**Choice of share of Al replaced by Ga for a target band gap of Al5InAs5P (Cm)**

For Al5InAs5P (Cm), the share of Al replaced by Ga giving a band gap of 1.5 eV (within 0.1 eV) is determined by r2SCAN calculations in VASP. Only the settings 0, 40, 60, 80 and 100 % are accessible to the calculations.

A first run at 60 % gives 1.1 eV. Since the value is too low and one point gives no direction, 100 % is tried next, giving 0.9 eV. The last step went the wrong way, so 40 %, on the other side, is next. It gives 1.5 eV. With the target of 1.5 eV met within tolerance, no further run is needed. The search took three runs.